Matching a set mean nearest-neighbour distance across crystals that contain antimony

The question is which of 11 crystals that contain antimony has a mean nearest-neighbour distance of 2.4184 Å, within 0.0200 Å. The mean nearest-neighbour distance is calculated for one candidate at a time with PET-OMat-S in UPET.

The table gives the known mean atomic mass for every candidate.

```json
[
  {"candidate": "FeNiSb", "structure": "half-Heusler", "mean atomic mass (u)": 78.8},
  {"candidate": "Bi2Sb2Te3Se3", "structure": "Cm", "mean atomic mass (u)": 128.1},
  {"candidate": "NiSb3", "structure": "Im-3", "mean atomic mass (u)": 106.0},
  {"candidate": "Al2In2Sb3As", "structure": "Cmm2", "mean atomic mass (u)": 90.5},
  {"candidate": "Sn3Sb2", "structure": "Pn-3m", "mean atomic mass (u)": 119.9},
  {"candidate": "Ge2Sb2Te5", "structure": "Cm", "mean atomic mass (u)": 114.1},
  {"candidate": "GaSbAsN", "structure": "Pm", "mean atomic mass (u)": 70.1},
  {"candidate": "Mg2SbBr", "structure": "R-3m", "mean atomic mass (u)": 62.6},
  {"candidate": "Ga2InBSb4", "structure": "Pmm2", "mean atomic mass (u)": 94.0},
  {"candidate": "PbSbClO2", "structure": "Cmcm", "mean atomic mass (u)": 79.3},
  {"candidate": "CrMoSb4", "structure": "P2/m", "mean atomic mass (u)": 105.8}
]
```

Among crystals that contain antimony, a higher mean atomic mass mostly goes with a larger mean nearest-neighbour distance. This rule comes from earlier results. It is used to pick the next candidate. The search starts with Ga2InBSb4. The result is 2.5968 Å. The target is lower. Hence PbSbClO2 is tried, whose mean atomic mass is lower at 79.3 u. Its value is 2.4213 Å. This result meets the target of 2.4184 Å. The search ends with this crystal.